The task is to identify, among 10 crystals with the cubic perovskite structure, one with a lattice parameter a of 4.177 Å within 0.030 Å. Calculations with PET-OMat-S in UPET are carried out for one candidate at a time.

The known values of mean atomic mass for the candidates are collected in the table below.

\begin{tabular}{lr}
\hline
candidate & mean atomic mass (u) \\
\hline
ZnInH3 & 37 \\
ZnAgH3 & 35 \\
SrZrO3 & 45 \\
CsPbCl3 & 89 \\
BaCuH3 & 41 \\
ZrGeO3 & 42 \\
CaMnO3 & 29 \\
SnPbO3 & 75 \\
NdFeS3 & 59 \\
CaHfO3 & 53 \\
\hline
\end{tabular}

Among crystals with the cubic perovskite structure, earlier results indicate that a higher mean atomic mass mostly goes with a larger lattice parameter a. The selection of candidates is guided accordingly.

The first candidate is ZnInH3, whose lattice parameter a comes out as 3.878 Å. The last result is too low, so a crystal with a higher mean atomic mass was taken next: SrZrO3, with a mean atomic mass of 45 u. It gave 4.173 Å. This crystal meets the requirement, and the search is accordingly closed.